**Identification of a crystal with a given shear modulus from among crystals of space group Cm that contain antimony**

From 11 crystals of space group Cm that contain antimony, a crystal is to be identified whose shear modulus is 31.1 GPa, within 0.6 GPa. The shear modulus is obtained one candidate at a time from MACE-MPA-0 calculations in MACE. Earlier calculations give the following values of volume per atom for the candidates.

```
candidate       volume per atom (Å³)
In12BiSb4AsP6                  30.87
Al12BiSb4AsP6                  24.38
Al2GaInSbAs3                   26.41
AlGa2Sb2As                     27.74
AlGa2In2Sb3As2                 29.65
Pd3Rh3Bi5Sb                    21.95
Ni3Sn2Sb2                      18.58
BiSbTe2S                       33.92
GaIn4Sb4N                      29.58
Al4GaSb5                       29.89
Mn2CuAuSb2                     20.82
```

Among crystals of space group Cm that contain antimony, the shear modulus has in earlier results mostly fallen as the volume per atom rises, and the search is guided accordingly.

The first candidate is Al12BiSb4AsP6, whose shear modulus comes out as 28.9 GPa.

The value is too low. Taking Pd3Rh3Bi5Sb next, whose volume per atom is 21.95 Å³ and thus smaller, gives 30.8 GPa.

The result matches the target of 31.1 GPa within the tolerance, so this crystal is the one looked for, found after two runs.